## Finding the right strain along [001] under uniaxial stress for a target mean nearest-neighbour distance in ScAlGa4N6 (Cm)

My question here is simple: what strain along [001] under uniaxial stress brings the mean nearest-neighbour distance of ScAlGa4N6 (Cm) to 1.9227 Å, give or take 0.0005 Å? To find out, I ran r2SCAN+D3(BJ)-ATM calculations in the unnamed plane-wave code. The settings available to me were limited to -3.6, -2.4, -1.2 and 0 %.

I started at 0 % and got 1.9333 Å. So far the value was too high. It is well established that stretching a crystal usually moves its atoms apart, so the next setting to try was -1.2 %, and it gave 1.9297 Å. A straight line through the last two runs reaches the target at about -3.5 %. The nearest setting available is -3.6 %, and it gives 1.9230 Å. That is close enough to the target of 1.9227 Å, so the search ends after three runs.